At which biaxial strain in the (001) plane does the density of Si2Ge4SnPb (Fmm2) come to 5.700 g/cm³? The tolerance is 0.010 g/cm³. Runs are done with PET-MAD-S 1.6 in UPET. The available settings are -4.5, -3, -1.5 and 0 %. No others can be run.

The first run is at 0 %. It gives 5.415 g/cm³. Stretching a crystal usually lowers its density. The value so far is too low. So -1.5 % is tried next. It gives 5.503 g/cm³. The last two points on a straight line give about -4.9 % for the target. The run goes to -4.5 %, the nearest option, and gives 5.693 g/cm³. This is within the tolerance. The search ends here.